Search over thickness of a film with (110) faces for the wanted minimum direct gap of GaSb (zinc blende)

For GaSb (zinc blende), we are looking for the thickness of a film with (110) faces that gives a minimum direct gap of 1.26 eV within 0.04 eV. Each run is a PBE calculation in VASP 6.6.1. We can carry out the calculations at 4.4, 8.8, 13.2 and 17.6 Å, and at no other settings.

Starting from 17.6 Å, we get 0.38 eV. A value that is too low from the very end of the range narrows things down to one side. Our next run therefore used 13.2 Å, and it returned 0.53 eV. Right direction, not far enough yet. Going on to 8.8 Å, we get 0.84 eV. Since the last step was in the right direction but too short, we pushed on to 4.4 Å, which gives 1.27 eV. This meets the target of 1.26 eV within the tolerance, and the search is finished.

For reference, the full set of runs follows in the order they were carried out.

<table>
<tr><th>thickness (Å)</th><th>minimum direct gap (eV)</th></tr>
<tr><td>17.6</td><td>0.38</td></tr>
<tr><td>13.2</td><td>0.53</td></tr>
<tr><td>8.8</td><td>0.84</td></tr>
<tr><td>4.4</td><td>1.27</td></tr>
</table>